This memo records a search for the biaxial strain in the (001) plane at which ZnO (zinc blende) has a volume per atom of 12.426 Å³, within 0.004 Å³, using PW91 in VASP. Runs are available only at the following settings: 0, +0.5, +1 and +1.5 %.

Starting at 0 %, the calculation gives 12.342 Å³. Status: too low. Because stretching a crystal usually gives it more volume, the search moves to +0.5 %, which yields 12.372 Å³. A straight line through the last two runs reaches the target at about +1.40 %. The nearest available setting is +1.5 %, which gives 12.426 Å³. This is within tolerance of the target, and the search ends.